Using PET-OMAD-S in UPET 0.3.1, we calculate the maximum zone-centre phonon frequency without LO shift of candidates from a set of 15 crystals that contain mercury, one at a time, until one lies within 8.0 cm⁻¹ of 224.8 cm⁻¹.

From earlier calculations we already know the mean nearest-neighbour distance of every candidate. The values are collected here:

```
candidate,mean nearest-neighbour distance (Å)
Hg4TeSe3 (P-43m),2.69
Ag3Hg (Cu3Au type),2.91
HgCdTe2 (R3m),2.82
HgSiAsN (P3m1),2.01
Hg4Te2SeS (P3m1),2.68
K4HgP2 (R-3m),2.89
Ti3Hg (Pm-3n),2.63
ZnHgSe2 (Pmn2_1),2.49
Zn3Hg3TeS5 (P3m1),2.40
ZnHg3TeSe2S (Amm2),2.56
BaSrHgSb2 (P3m1),3.16
MgHgSnSe2S2 (C2),2.48
In5Hg (P-6m2),3.25
Zn7HgTe2Se6 (Amm2),2.47
HgSnTeSe (R3m),2.94
```

For crystals that contain mercury, earlier results suggest that the mean nearest-neighbour distance and the maximum zone-centre phonon frequency without LO shift move in opposite directions: a larger mean nearest-neighbour distance mostly means a lower maximum zone-centre phonon frequency without LO shift. The choice of candidate follows this rule.

The first candidate is BaSrHgSb2, and its maximum zone-centre phonon frequency without LO shift comes out as 131.8 cm⁻¹.

To bring the result up, we choose HgSnTeSe, whose mean nearest-neighbour distance of 2.94 Å is smaller. Its result is 127.3 cm⁻¹.

The result for HgSnTeSe breaks the rule of thumb, a reminder that the mean nearest-neighbour distance is not the only factor. The search continues. To bring the result up, we choose HgCdTe2, whose mean nearest-neighbour distance of 2.82 Å is smaller. Its result is 142.7 cm⁻¹.

The value is below the target, so we go to a smaller mean nearest-neighbour distance. Hg4TeSe3, with 2.69 Å, gives 161.3 cm⁻¹.

That is too low, so we move to a crystal with a smaller mean nearest-neighbour distance: ZnHg3TeSe2S, at 2.56 Å. It gives 232.4 cm⁻¹.

Its value is close enough to 224.8 cm⁻¹, which makes it the crystal we wanted. The search took five runs.